In this part I wanted to find out at which biaxial strain in the (0001) plane the volume per atom of Y4Zr3HfO14 (R-3m) reaches 13.52 Å³, within 0.05 Å³. To answer this I ran calculations with PET-OMat-S in UPET 0.3.1. I could only run the calculations at -3, -1.5, 0, +1.5 and +3 %.

At 0 %, where I began, the value came out as 13.30 Å³. The value so far was too low. Since stretching a crystal usually gives it more volume, I moved to +3 %, which gave 13.81 Å³. From a linear estimate based on the last two runs, the target should be at about +1.3 %. I ran the closest available setting, +1.5 %, and got 13.55 Å³. The result is within the tolerance, which ended the search after three runs.